Among 11 crystals that contain aluminium, the one with a formation energy of -0.6731 eV/atom, within 0.0300 eV/atom, is sought. Candidates are calculated one after another with revPBE+D3(BJ), using VASP.

The volume per atom of each candidate, known from earlier calculations, is listed in the following table.

```
candidate           volume per atom (Å³)
AlGaS3 (R-3)                       17.23
AlB5N6 (P-6m2)                      9.69
AlInSbP (Pmm2)                     26.58
Al2SbAs (R3m)                      25.45
Al4AsP3 (P-43m)                    20.47
AlInBiP (Pmm2)                     27.91
Al2Ga3InN6 (P3m1)                  11.75
Al4As3P (P-43m)                    21.73
Al2Ga3InSb6 (P3m1)                 29.51
AlB5As6 (P-6m2)                    18.04
Al3Sb2As (Imm2)                    26.45
```

In selecting candidates, use was made of the observation that crystals that contain aluminium with a larger volume per atom mostly have a higher formation energy, according to earlier results.

For the first candidate, AlB5As6, the formation energy comes out as 0.7049 eV/atom. To lower the result, a candidate with a smaller volume per atom is selected: AlB5N6 (9.69 Å³), giving -0.6835 eV/atom. As the result lies within the tolerance, the search ended with this crystal.